### Finding the pressure that gives Na2Se (antifluorite) a chosen density

Our question: at what pressure does the density of Na2Se (antifluorite) reach 2.839 g/cm³, within 0.009 g/cm³? We answer it with LDA calculations in VASP. The answer must come from the settings we can actually run. Those are 0, 0.5, 1 and 2 GPa, and only those.

Our starting point is 1 GPa. There the value is 2.925 g/cm³.

We are too high at the moment. Recall that pressure raises the density. This points us to 0 GPa, which gives 2.833 g/cm³. That is within the tolerance, so the search ends.